Screening crystals of space group P3m1 to match a target maximum zone-centre phonon frequency without LO shift

In this example we had 13 crystals of space group P3m1 and wanted to find one with a maximum zone-centre phonon frequency without LO shift of 93.92 cm⁻¹, within 20.00 cm⁻¹. We calculated the maximum zone-centre phonon frequency without LO shift with SevenNet-0 in SevenNet, one candidate at a time. Before starting, we collected the known mean atomic mass of each candidate in a table.

```
candidate,mean atomic mass (u)
Ti2Cr2SiC3,32.98
Pb2TeSe,155.24
RbTlSnF6,58.06
ZrSiSn2O8,40.39
CoNiPt,104.24
MgHfN2,57.70
MgMn5Se3S3,52.67
YAl4GaN6,29.22
AlGaBAs3,55.38
AlCuTe2,86.43
Ni4Ag5Sn3,94.19
Zn5HgO6,51.96
MgCu3O4,34.87
```

Among crystals of space group P3m1, a higher mean atomic mass had mostly gone together with a lower maximum zone-centre phonon frequency without LO shift in earlier results. This pattern helped us decide which candidate to try.

The search started with AlCuTe2. The calculation gave 345.51 cm⁻¹. This was too high, so next we chose a crystal with a higher mean atomic mass: CoNiPt, whose mean atomic mass is 104.24 u. It gave 260.34 cm⁻¹. The last value was too high, so we looked for a higher mean atomic mass. With 155.24 u, Pb2TeSe fit, and it gave 100.30 cm⁻¹. Its result fell within the tolerance of the target, and we ended the search after three runs.